Finding the strain along [010] under uniaxial stress that gives NiH12N6O4 (C2/m) a chosen volume per atom

We want to find the strain along [010] under uniaxial stress at which NiH12N6O4 (C2/m) has a volume per atom of 8.078 Å³, give or take 0.009 Å³. To find it, we run rev-vdW-DF2 calculations in VASP 6.6.1. The available settings are limited to 0, +1.2, +2.4 and +3.6 %.

We start at +2.4 % and get 8.207 Å³.

Our current value is too high, and stretching a crystal usually gives it more volume. The search therefore moves to +1.2 %, which gives 8.154 Å³.

From a straight line through the previous two runs, the estimate is about −0.5 %. The next run is at 0 %, as near to it as we can get, giving 8.077 Å³.

This lies within the tolerance around the target of 8.078 Å³, and the search stops after three runs.